## Screening of crystals of three elements for a prescribed formation energy

This search determines which of 15 crystals of three elements reaches a formation energy of -1.4159 eV/atom within 0.0900 eV/atom. The formation energy is obtained with SevenNet-l3i5+D3(BJ) in SevenNet 0.13.0, for one candidate per run. Values of mean nearest-neighbour distance for all candidates are available from earlier calculations and are given in the table.

```
candidate  structure  mean nearest-neighbour distance (Å)
ScInN2        P4/mmm                               2.2844
BiSb3Te6          Cm                               3.0314
Y3InN4          R-3m                               2.4063
AlBiO4        P3_221                               1.8166
La3ScO6           R3                               2.2130
GaInTe2          R3m                               2.6964
WMoS4           Pmmn                               2.4028
CaPb2I6         P3m1                               3.1994
Na3SbO4        I-43m                               2.1161
Al3In2As5         C2                               2.4970
Si2GeN4           Pm                               1.7499
Sc2CO5          Imm2                               1.6446
Sn3CO8           R3m                               1.6853
GaIn4P5          I-4                               2.4600
Si2SnO6         C222                               1.6556
```

The choice is guided by earlier results for crystals of three elements: in these, the formation energy is mostly higher where the mean nearest-neighbour distance is larger.

1. Starting with CaPb2I6, the calculation yields a formation energy of -1.2631 eV/atom.
2. To lower the result, BiSb3Te6 is chosen, whose mean nearest-neighbour distance is smaller (3.0314 Å). Its value is -0.1688 eV/atom.
3. The value for BiSb3Te6 deviates from the trend expected from its mean nearest-neighbour distance. Factors other than mean nearest-neighbour distance evidently contribute. The search goes on. Since the value exceeds the target, the search moves to a smaller mean nearest-neighbour distance. Y3InN4, at 2.4063 Å, gives -1.3915 eV/atom.

The value lies within the tolerance around the target of -1.4159 eV/atom, so this crystal is the one sought.